For ZrCu (CsCl type), the question is which strain along [110] under uniaxial stress brings the volume per atom to 16.730 Å³ within 0.005 Å³. Calculations with PBEsol in the unnamed plane-wave code were used to find out. In practice, runs were possible at the following settings and no others: -1.6, -0.8, 0, +0.8 and +1.6 %.

I started at 0 %, which gives 16.775 Å³. It is known that stretching a crystal usually gives it more volume. As the result up to this point was too high, this pointed towards -1.6 %, which gave 16.727 Å³. This is within the tolerance, so the search ended here.